### Target band gap of NbGaPb2O6 (P4/mmm): scan over biaxial strain in the (100) plane

The task was to find the biaxial strain in the (100) plane at which the band gap of NbGaPb2O6 (P4/mmm) reached 1.12 eV, within 0.01 eV. This was answered with calculations using PBEsol in Quantum ESPRESSO. The available settings were -0.5, 0, +0.5 and +1 %, and no runs were made at other values.

Starting at +1 %, the calculation returned 1.23 eV.

The opening run sat at one end of the range of settings, and its result was too high. That left settings on one side only, and the run at 0 % that followed gave 1.14 eV.

The result improved but still missed the target, so the search moved further, to -0.5 %, giving 1.09 eV.

No setting met the requirement. The neighbouring settings -0.5 % and 0 % gave results on either side of 1.12 eV, and both were outside the tolerance. 0 % came closest, at 1.14 eV, and linear interpolation placed the target at roughly -0.20 %.